### Pressure and the band gap of Mg3CdO4 (Pm-3m)

This search looked for the pressure that brought the band gap of Mg3CdO4 (Pm-3m) to 2.751 eV, within 0.007 eV, using HSE06@PBE calculations in GPAW 26.7.0. All crystal structures came from an earlier relaxation with PBEsol. No runs were possible at settings other than 0, 1.5, 3, 4.5 and 6 GPa.

The first run, at 0 GPa, gave 2.678 eV. The value from the first run, made at the edge of the available settings, was too low. This left settings on one side only. 3 GPa came next and gave 2.746 eV. Since this lay within the tolerance, the search was complete.